Which of 10 crystals that contain silicon has a mean nearest-neighbour distance of 2.4005 Å, within 0.0100 Å? The mean nearest-neighbour distance is calculated with PBE in CP2K 2026.2, one candidate at a time.

Each candidate comes with a known mean atomic mass:

```
candidate          mean atomic mass (u)
Co2PtRuSi8 (R3m)                   53.2
CoPdSi2 (P2_1)                     55.4
HfTiSi3Ge (C2)                     63.9
Si9Sn (Cm)                         37.1
NiPtRu6Si4 (Pm)                    81.0
HfSi (Pnma)                       103.3
HfTaSiGe (Pmmm)                   115.0
CaZrSi2As2 (Imm2)                  56.2
LaInPtSi2 (Pmm2)                  101.0
Co2PtSi6 (Immm)                    53.5
```

For crystals that contain silicon, the mean atomic mass and the mean nearest-neighbour distance tend to rise together. Earlier results show that a higher mean atomic mass mostly means a larger mean nearest-neighbour distance. The search follows that hint. Starting with LaInPtSi2, we get 2.6659 Å. This is above the target. A candidate with a lower mean atomic mass should help, and Co2PtRuSi8 has one, at 53.2 u. Its result is 2.3460 Å. Following a straight line through the last two points leads to a mean atomic mass of about 61.3 u. Among the remaining crystals, HfTiSi3Ge is closest, at 63.9 u. It yields 2.6232 Å. By a linear estimate, the target sits at a mean atomic mass of about 55.3 u. The best match left is CoPdSi2, whose mean atomic mass is 55.4 u. The calculation gives 2.4037 Å. The result falls within the tolerance. This is the crystal the search set out to find.